Memo: shear strain between [0001] and [1-100] needed to reach a target mean nearest-neighbour distance for CdS (wurtzite)

To find the shear strain between [0001] and [1-100] that brings the mean nearest-neighbour distance of CdS (wurtzite) to 2.5105 Å (within 0.0010 Å), a series of Stillinger-Weber calculations was run in LAMMPS. Runs are available only at 0, +2.25, +4.5 and +6.75 %.

The first run, at +2.25 %, gives 2.5197 Å. A second point is needed to find the direction, as the value is too high. At +6.75 % it is 2.5077 Å. With the target bracketed by +2.25 % and +6.75 %, +4.5 % was chosen next and gives 2.5132 Å. No available setting meets the target. Neighbours +4.5 % and +6.75 % bracket 2.5105 Å, yet both miss the tolerance. Closest: +4.5 %, at 2.5132 Å. Linear interpolation puts the target at about +5.6 %.